Calculations with rVV10 in the unnamed plane-wave code are used to find at which pressure the volume per atom of H9C14I (Pnma) comes to 10.186 Å³, within 0.100 Å³. Runs could be performed at 0, 1.5, 3 and 6 GPa and at no other settings.

At 6 GPa, the first run yields 9.075 Å³.

Here the value was too low, and pressure lowers the volume per atom. The next setting chosen on that basis was 1.5 GPa, giving 10.199 Å³.

Since this is within the tolerance of the target value, the search was complete after two runs.